**Picking a crystal by its transverse speed of sound from crystals of three elements**

Which of 11 crystals of three elements has a transverse speed of sound of 2.99 km/s, within 0.07 km/s? I calculate the transverse speed of sound with MACE-MPA-0 in MACE, one candidate at a time.

Earlier calculations give the volume per atom for each candidate, as listed here.

```
candidate  structure  volume per atom (Å³)
GaAlSb2        F-43m                29.860
YbScSi2         Amm2                20.249
TiIn3N4        Pm-3m                12.411
YSc3N          Pm-3m                19.825
Nb4AsP3           Cm                15.992
Nb2AlGa5        Cmmm                15.669
Co2NiCu2        Immm                11.340
Ta2NbC3       I4/mmm                11.273
Ti4Co7Si6      Im-3m                12.171
TiTaSi          Ima2                15.844
SrPd3Pt2        Cmmm                19.148
```

In earlier results for crystals of three elements, the volume per atom and the transverse speed of sound mostly move in opposite directions: a larger volume per atom usually means a lower transverse speed of sound. I let this guide the search. I start with Nb2AlGa5. The calculation gives 3.58 km/s. The result is above the target. I therefore choose YbScSi2, with a larger volume per atom of 20.249 Å³, and get 2.97 km/s. With this result I have found the crystal I was looking for.